My aim was to find a crystal among 12 crystals of space group P-3m1 with a Fermi velocity of 4.836 ×10⁵ m/s, allowing a deviation of 0.300 ×10⁵ m/s. Each candidate was calculated separately with LDA in SIESTA 5.4.2. Earlier calculations give the volume per atom for every candidate. I list them below.

| candidate | volume per atom (Å³) |
|---|---|
| TiAg | 16.1 |
| PtSb2 | 23.0 |
| CuAuSn2 | 19.7 |
| AlCu2Ag | 13.2 |
| HfMoN2 | 10.5 |
| NbMoN2 | 10.1 |
| TiAl | 16.0 |
| TiVN2 | 8.9 |
| WMo2 | 15.3 |
| PtPb2 | 25.0 |
| NbVN2 | 9.4 |
| NiRh2 | 12.4 |

For crystals of space group P-3m1, earlier results suggest that the Fermi velocity is mostly higher when the volume per atom is larger. I used this rule to pick candidates. The first candidate I calculated was NbVN2, and its Fermi velocity came out as 2.830 ×10⁵ m/s. The value was too low. I therefore picked NiRh2, with a larger volume per atom of 12.4 Å³, and got 3.404 ×10⁵ m/s. A linear estimate from the last two results pointed to a volume per atom of about 19.9 Å³. I picked CuAuSn2, with 19.7 Å³, as the closest remaining crystal and obtained 11.713 ×10⁵ m/s. Using the last two results for a linear estimate, I expected the target at a volume per atom of about 13.7 Å³. Among the remaining crystals, AlCu2Ag with 13.2 Å³ was the nearest, and its result was 8.297 ×10⁵ m/s. In the end, the search gave no crystal in the range I needed. My results and the search rule placed the wanted volume per atom between 12.4 Å³ and 13.2 Å³, and none of the candidates still open to me has a value there. The nearest result I obtained belongs to NiRh2, with 3.404 ×10⁵ m/s.